**Tuning the volume per atom of RbReO4 (I4_1/a) by biaxial strain in the (100) plane**

At which biaxial strain in the (100) plane does the volume per atom of RbReO4 (I4_1/a) come to 19.092 Å³? The tolerance is 0.030 Å³. Runs are done with PBEsol in the unnamed code. The available settings are 0, +1, +2 and +3 %. No others can be run.

Starting point: 0 %. Result: 18.716 Å³. The value so far is too low. It is known that stretching a crystal usually gives it more volume. So the next setting is +2 %. It gives 19.092 Å³. This is close enough. The search is complete after two runs.